Using MACE-MPA-0 in MACE, the longitudinal speed of sound is calculated for candidates from 14 crystals that contain bismuth in turn until one lies within 0.10 km/s of 3.06 km/s. The mean atomic mass is already known for every candidate and is listed below.

| candidate | structure | mean atomic mass (u) |
|---|---|---|
| SnPbBiSbCl2O4 | Amm2 | 79 |
| SrCd2Bi2 | P-3m1 | 146 |
| AlGa2InBi2As2 | Pm | 106 |
| FeBiSO2 | P4mm | 66 |
| LiZrTiBiO6 | Cm | 45 |
| MgZrBi2 | R-3m | 133 |
| ErBi2ClO4 | P4/mmm | 86 |
| Na2NbBiO6 | R-3 | 44 |
| GaIn2BiSb2 | Imm2 | 125 |
| Mg4Bi2O | I4/mmm | 76 |
| Li2VBiO6 | P4/m | 37 |
| Mg2In2HgBi | Pm | 115 |
| InBiC3N6 | R3c | 40 |
| AlRuBi2O6 | R3 | 64 |

The candidates are crystals that contain bismuth. For such crystals that contain bismuth, earlier results link a higher mean atomic mass with a lower longitudinal speed of sound in most cases. The choice relies on this link.

The search starts with ErBi2ClO4, which gives 3.64 km/s.

The result is too high, so the next candidate has a higher mean atomic mass: AlGa2InBi2As2, at 106 u. It gives 3.42 km/s.

Fitting a straight line to the last two points gives a target mean atomic mass near 139 u. MgZrBi2, with 133 u, is the nearest candidate left and gives 3.10 km/s.

This is within the tolerance. The search ends after three runs with this crystal.